Here we search among crystals. There are 10 crystals of space group P-4m2 that contain tellurium to choose from. We want a minimum direct gap of 2.29 eV (within 0.06 eV). Each calculation uses GPAW with HSE06@PBE and covers one candidate. The structures used here were not relaxed with the same method. They had been relaxed with PBE first. To guide the choice, we use the mean atomic mass. It is known for all candidates, as listed below.

| candidate | mean atomic mass (u) |
|---|---|
| Cd4Te3S | 108 |
| Zn3CdTe2Se2 | 90 |
| Mg2TeS | 52 |
| Cd2TeSe | 108 |
| Zn3CdTe2S2 | 78 |
| Mg4Te3S | 64 |
| Zn2TeSe | 84 |
| MgCdTe2 | 98 |
| Be2TeSe | 56 |
| Zn2TeS | 73 |

For crystals of space group P-4m2 that contain tellurium, past results show a trend. When the mean atomic mass is higher, the minimum direct gap is mostly smaller. We let this guide the search. We begin with Zn2TeSe. Its calculated minimum direct gap is 1.69 eV. To bring the value up, the next candidate has a lower mean atomic mass: Mg4Te3S (64 u). The result is 2.85 eV. Fit a straight line to the last two points. The target falls at a mean atomic mass of roughly 74 u. We pick Zn2TeS (73 u), the nearest one left. We get 1.74 eV. So far, nothing fits. Our rule, applied to the results, narrows the mean atomic mass to the range from 64 u to 73 u. We have no untried crystal in that range. The best we found was Zn2TeS, at 1.74 eV.